Solution: choosing one of the crystals of space group Pmmm that contain oxygen by its density

I want to find, among 11 crystals of space group Pmmm that contain oxygen, one with a density of 7.119 g/cm³ within 0.100 g/cm³. Each candidate is calculated separately with MACE-MPA-0 in MACE. Known in advance is the mean atomic mass of each candidate, as follows.

```
candidate	mean atomic mass (u)
SrCaHfSnO6	52.09
SrCaTiSnO6	39.03
KNaTaNbO6	43.19
Nb3WO8	49.21
BaSrCuO3	56.08
HfTi2NbO8	41.26
SrHfRuPbO6	67.04
ZrHfTa2O8	63.30
SrCaHfMnO6	45.71
BaZrNbPbO6	62.47
Ti3TaO8	37.71
```

I choose using a trend from earlier results for crystals of space group Pmmm that contain oxygen: where the mean atomic mass is higher, the density is mostly higher as well.

My first choice is SrCaHfMnO6, which gives 6.016 g/cm³.

Since that falls short, I pick BaSrCuO3, with the higher mean atomic mass of 56.08 u. Its result is 5.702 g/cm³.

The value for BaSrCuO3 moved the wrong way. The mean atomic mass is clearly not the only thing that counts, and I continue. Since that falls short, I pick SrHfRuPbO6, with the higher mean atomic mass of 67.04 u. Its result is 8.242 g/cm³.

A linear estimate from the last two results gives a mean atomic mass of about 62.19 u. The closest remaining candidate is BaZrNbPbO6 (62.47 u), which yields 7.068 g/cm³.

This crystal meets the requirement, and the search ends.